This search looked among 10 films that contain magnesium for one with a work function of 3.846 eV, within 0.040 eV, calculating one candidate after another with PBEsol in VASP 6.6.1.

Earlier calculations had already given the mean nearest-neighbour distance of every candidate. These values are listed below.

| candidate | crystal structure | film | mean nearest-neighbour distance (Å) |
|---|---|---|---|
| MgAlPt2(001) | – | 10 Å, Mg at the surface | 2.55 |
| Mg3Au(0001) | – | 8 Å, Mg at the surface | 2.75 |
| Mg2Bi(010) | Amm2 | 5.3 Å | 3.02 |
| MgInCd(010) | – | 9 Å, Cd at the surface | 3.10 |
| Mg4Sb2O(001) | I4/mmm | 21.6 Å | 2.40 |
| Mg2Cu(010) | Fddd | 8.9 Å | 2.59 |
| Mg3Al4In2Cu3(001) | – | 11 Å, In at the surface | 2.58 |
| Mg2CuAu(110) | – | 9 Å, Cu at the surface | 2.69 |
| MgZn2CuO4(010) | – | 11 Å, Cu at the surface | 1.91 |
| MgCuSn(110) | half-Heusler | 4.4 Å | 2.60 |

Earlier results for films that contain magnesium showed that those with a larger mean nearest-neighbour distance mostly had a smaller work function. This guided the choice of candidates. The calculation for Mg3Al4In2Cu3(001), taken first, gave 4.237 eV. This was too high, so a crystal with a larger mean nearest-neighbour distance came next: Mg3Au(0001), whose mean nearest-neighbour distance was 2.75 Å. It gave 3.330 eV. By a straight line through the last two points, the target lay at a mean nearest-neighbour distance of about 2.65 Å. Among the remaining candidates Mg2CuAu(110) was nearest (2.69 Å) and gave 3.846 eV. This crystal met the target within the tolerance, so the search ended here.